In this example we had 10 crystals of the NiAs type and wanted to find one with a mean nearest-neighbour distance of 2.75 Å, within 0.01 Å. We calculated the mean nearest-neighbour distance with PBE in SIESTA 5.4.2, one candidate at a time.

The table below lists the mean atomic mass of each candidate, which was already known before the search.

| candidate | mean atomic mass (u) |
|---|---|
| RhGe | 87.77 |
| ScN | 29.48 |
| FePd | 81.13 |
| CrTe | 89.80 |
| CdAs | 93.67 |
| MgAu | 110.64 |
| ZrSi | 59.65 |
| AgAu | 152.42 |
| AlP | 28.98 |
| PdTe | 117.01 |

We used a trend seen in earlier results for crystals of the NiAs type: those with a higher mean atomic mass mostly had a larger mean nearest-neighbour distance. This guided which candidate we picked.

The first candidate was AgAu, and its mean nearest-neighbour distance came out as 2.80 Å.

We were above the target. Following the rule of thumb, we tried PdTe, whose mean atomic mass of 117.01 u is lower. The result was 2.84 Å.

Against the rule of thumb, PdTe took us further from the target. This showed that the mean atomic mass alone did not decide the result, and the search went on. We were above the target. Following the rule of thumb, we tried CdAs, whose mean atomic mass of 93.67 u is lower. The result was 2.88 Å.

Here the rule of thumb failed: the result for CdAs was further from the target than before. Other things besides the mean atomic mass played a part, so we went on. We were above the target. Following the rule of thumb, we tried ZrSi, whose mean atomic mass of 59.65 u is lower. The result was 2.75 Å.

This crystal met the target of 2.75 Å within the tolerance, so we stopped.